Which of 9 crystals that contain hafnium has an effective electron mass of 0.501 mₑ, within 0.020 mₑ? The effective electron mass is calculated for one candidate at a time, with rev-vdW-DF2 in CP2K 2026.2. The calculations used structures relaxed beforehand with r2SCAN.

Earlier calculations provide the band gap of all candidates. They are collected in the table below.

\begin{tabular}{lrr}
\hline
candidate & structure & band gap (eV) \\
\hline
Zr2HfTiO8 & C222 & 2.910 \\
Na2Hf3Cl8 & R3m & 0.296 \\
Hf3N2O3 & Cmcm & 3.438 \\
Hf3Si3N8 & R3 & 2.790 \\
Sr3Zr2HfO9 & P4/mmm & 3.373 \\
Ba4Zr3HfS12 & P-1 & 1.038 \\
HfGeTe4 & Cmc2\_1 & 0.417 \\
Hf2GeSnO8 & Cmmm & 1.948 \\
Ba2ZrHfO6 & Fm-3m & 3.316 \\
\hline
\end{tabular}

Earlier results for crystals that contain hafnium show that those with a larger band gap mostly have a larger effective electron mass. This trend guided the choice of candidates.

1. First, Ba2ZrHfO6 is tried. It gives an effective electron mass of 0.466 mₑ.
2. This lies below the target. A larger band gap is needed. Hf3N2O3 has 3.438 eV and gives 0.933 mₑ.
3. This exceeds the target. Sr3Zr2HfO9 is chosen next, since its band gap of 3.373 eV is smaller. The result is 0.493 mₑ.

This crystal is the one sought. The search needed three runs in total.